Screening crystals of space group R3m by mean nearest-neighbour distance

I searched 12 crystals of space group R3m for a mean nearest-neighbour distance of 2.63 Å, allowing 0.02 Å either way, calculating one candidate at a time with PW91 in SIESTA 5.4.2.

For all candidates the mean atomic mass was known beforehand, as listed here.

```
candidate     mean atomic mass (u)
Si2GeSn2                      73.2
GaInP2                        61.6
GaInSbAs                      95.3
Al4Ga3As2N5                   38.4
ZnGaTlO4                      57.6
MgHg4SeS4                    103.4
Mg5Zn3O8                      27.9
CdCu4S5                       52.7
InBSb2                        92.3
MgSnN2                        42.8
Hg2AsBr                      139.0
Al4Ga3Sb5As2                  76.8
```

The choice of candidates follows earlier results for crystals of space group R3m: there, those whose mean atomic mass is higher mostly have a mean nearest-neighbour distance that is larger as well.

I started with MgSnN2, whose mean nearest-neighbour distance came out as 2.08 Å. To bring the value up, I turned to a crystal with a higher mean atomic mass. That was GaInSbAs, at 95.3 u, which gave 2.60 Å. From a linear estimate through the last two results, the target lies near a mean atomic mass of 98.3 u. The closest remaining candidate is MgHg4SeS4, at 103.4 u. It gave 2.57 Å. MgHg4SeS4 did not follow the rule of thumb: its result moved away from the target. So the mean atomic mass is only part of the picture, and the search continued. Since the result was too low, the next candidate needed a higher mean atomic mass. I chose Hg2AsBr, with 139.0 u, and got 2.64 Å. The value is close enough to 2.63 Å, so this crystal is the one I wanted, found after four runs.